Calculations with LDA in GPAW are used to search 12 crystals of space group C2 for a minimum direct gap of 4.90 eV, within 0.10 eV. One candidate is calculated at a time. Structural relaxation was carried out in advance with PBEsol, not with the method used for the values reported here. The table below lists the known mean atomic mass for each candidate.

\begin{tabular}{lr}
\hline
candidate & mean atomic mass (u) \\
\hline
TaNb3N4 & 64.46 \\
Si4GeSnO12 & 27.54 \\
Ti2GeO6 & 29.37 \\
Li2Ga2TeO3 & 41.12 \\
Ti4GeSnO12 & 31.93 \\
Si3PbO8 & 34.95 \\
Si2GeO6 & 24.98 \\
PtSn3Se2S6 & 75.13 \\
Al2GaIn2P5 & 50.82 \\
Li2Ga2TeS3 & 47.14 \\
Si3SnO8 & 27.58 \\
Al2GaIn2Sb5 & 96.21 \\
\hline
\end{tabular}

Within crystals of space group C2, earlier results show a smaller minimum direct gap for most of those with a higher mean atomic mass. This serves as a guide in choosing among the candidates.

1. The first candidate is Al2GaIn2Sb5, whose minimum direct gap comes out as 0.34 eV.
2. With the result too low, a candidate with a lower mean atomic mass is selected, namely Si2GeO6 at 24.98 u. It yields 4.83 eV.

The crystal sought has thus been found after two runs.